Goal: among 10 crystals that contain indium, find one with a maximum zone-centre phonon frequency without LO shift of 734.0 cm⁻¹ within 20.0 cm⁻¹. Each candidate is calculated in turn with MACE-MPA-0 using MACE 0.3.16.

Each candidate's mean atomic mass is known in advance and listed below.

```
candidate         mean atomic mass (u)
AlIn5Ni3 (P3m1)                     86
AlInP2 (P-4m2)                      51
InAs (rock salt)                    95
InAg6Sn (P4/mmm)                   110
Al2InSb3 (Imm2)                     89
InAgSeO (P3m1)                      79
GaInBSb3 (Cm)                       93
In5BP3N3 (Cm)                       60
ScAl4InN6 (Cm)                      29
LiZr2InNi (Cmmm)                    73
```

The choice is guided by earlier results for crystals that contain indium: where the mean atomic mass is higher, the maximum zone-centre phonon frequency without LO shift is mostly lower.

For InAg6Sn, the first candidate, the maximum zone-centre phonon frequency without LO shift is 126.5 cm⁻¹. Below target, so the search moves to a lower mean atomic mass: AlInP2 at 51 u gives 391.6 cm⁻¹. With the value too low, ScAl4InN6 is tried next for its lower mean atomic mass of 29 u. Result: 742.2 cm⁻¹. This crystal is the one sought, matching 734.0 cm⁻¹. The search ends after three runs.